Solution: choosing one of the crystals that contain selenium by its band gap

Question: which of these 10 crystals that contain selenium reaches a band gap of 1.352 eV, within 0.080 eV? I answer it by calculating candidates one by one with PBE in GPAW.

For each candidate I already know the formation energy from earlier calculations:

```
candidate,structure,formation energy (eV/atom)
K2Pt4Se3S3,Cm,-0.6632
Zn2SeS,F-43m,-0.7554
CsRbLu2Se4,P1,-1.6697
GaAuSe2,R3m,-0.2662
CdPbSe2,P4/mmm,-0.4718
TaVSe5,C2/m,-0.3716
CdCu3Se2S2,P3m1,-0.2293
SiSe2,P3_121,-0.3035
SrMgSe2,R-3m,-1.6007
CdSe2,Pa-3,-0.3376
```

Among crystals that contain selenium, a higher formation energy has mostly gone with a smaller band gap in earlier results, and this guides my choice.

I start with CdSe2, whose band gap comes out as 0.581 eV. Too low. I move to a lower formation energy and choose Zn2SeS (-0.7554 eV/atom), which gives 1.404 eV. This is the crystal I was looking for, found after two runs.